Our target is a Young's modulus of 108.3 GPa, within 6.0 GPa, among 11 crystals that contain zinc. Candidates are calculated one at a time with PBEsol in VASP 6.6.1. For reference, the table below lists the formation energy of each candidate, taken from earlier calculations.

| candidate | structure | formation energy (eV/atom) |
|---|---|---|
| ZnCd2S3 | Imm2 | -0.6755 |
| MgHfZnSnO6 | R3 | -2.4640 |
| ZnOsO4 | P2/c | -1.1159 |
| MgZnHF3 | Cmcm | -2.1817 |
| MgZn2Te3 | P-3m1 | -0.3518 |
| ZnCdHgS3 | Imm2 | -0.5184 |
| ZnSiO3 | R3c | -2.1807 |
| ZnAg6Sn | Pmm2 | -0.0287 |
| MgZn5S6 | Pmm2 | -0.9079 |
| Zn6Se5S | P3m1 | -0.6794 |
| Mg2ZnCdTe2O2 | Pm | -1.1717 |

In earlier results for crystals that contain zinc, candidates with a higher formation energy mostly had a lower Young's modulus, so we let the formation energy steer the search.

1. The search starts with MgZn2Te3, which gives 64.1 GPa.
2. Since the value is too low, the next candidate should have a lower formation energy. We chose Zn6Se5S, with -0.6794 eV/atom, and found 75.7 GPa.
3. The value lies below the target, so we move to ZnOsO4, whose lower formation energy of -1.1159 eV/atom should help. It gives 160.9 GPa.
4. A straight line through the last two results puts the target at a formation energy of about -0.8464 eV/atom. Of the candidates left, MgZn5S6 comes nearest, with -0.9079 eV/atom, and it gives 79.9 GPa.

At this point the search ends without a match. Going by the results so far and the rule that guided the search, the crystal we are looking for should have a formation energy between -1.1159 eV/atom and -0.9079 eV/atom, yet none of the untried candidates falls in that range. The closest we came was MgZn5S6, with 79.9 GPa.